The question is which strain along [0001] under uniaxial stress brings the volume per atom of Ga3As2N (P3m1) to 19.627 Å³, within 0.010 Å³. Calculations with PBE in VASP answer it. Runs are possible only at -1, -0.5, 0, +0.5 and +1 %.

Starting at -0.5 % yields 19.578 Å³. The value so far is too low. It is known that stretching a crystal usually gives it more volume. This points to +0.5 %. The run there gave 19.686 Å³.

A straight line through the last two results points to roughly -0.05 %. The next run uses 0 %, the nearest setting. It yields 19.632 Å³. This matches the target within the tolerance. The search ends here.